Among 10 crystals of space group R3c that contain oxygen, we look for one with a bulk modulus of 207 GPa, to within 2 GPa. Calculations use rigid-ion Morse in LAMMPS 22 Jul 2025, one candidate per run. Earlier calculations give the following values of mean nearest-neighbour distance for the candidates:

\begin{tabular}{lr}
\hline
candidate & mean nearest-neighbour distance (Å) \\
\hline
ScAlO3 & 1.8755 \\
CoSnO3 & 2.0274 \\
ZnSiO3 & 1.7715 \\
NiSnO3 & 2.0236 \\
ZrZnO3 & 2.0241 \\
CrFeO3 & 1.9218 \\
ZrMnO3 & 2.0964 \\
MnSnO3 & 2.0511 \\
MgSiO3 & 1.8042 \\
MgTiO3 & 1.9445 \\
\hline
\end{tabular}

For crystals of space group R3c that contain oxygen, earlier results show that the bulk modulus is mostly lower where the mean nearest-neighbour distance is larger. We let this guide the search. The calculation for MnSnO3, our first candidate, gives a bulk modulus of 166 GPa. That's too low, so next is a crystal with a smaller mean nearest-neighbour distance: MgSiO3, at 1.8042 Å. It gives 208 GPa. That matches the target within the tolerance. This crystal is the one we were looking for.